The target is a mean nearest-neighbour distance of 2.3738 Å for GaS (single layer), within 0.0005 Å. The setting to vary is the strain along the line at right angles to a shortest lattice vector under uniaxial stress. Each run uses PBE in GPAW 26.7.0. The available settings are 0, +1.5, +3 and +6 %. No others can be used.

At 0 %, the first run yields 2.3713 Å.

The value so far is too low. We know that stretching a crystal usually moves its atoms apart. The next setting is therefore +1.5 %. It gives 2.3739 Å.

This matches the target of 2.3738 Å within the tolerance. The search ends after two runs.

For exactly 2.3738 Å, interpolation gives a setting of about +1.44 %.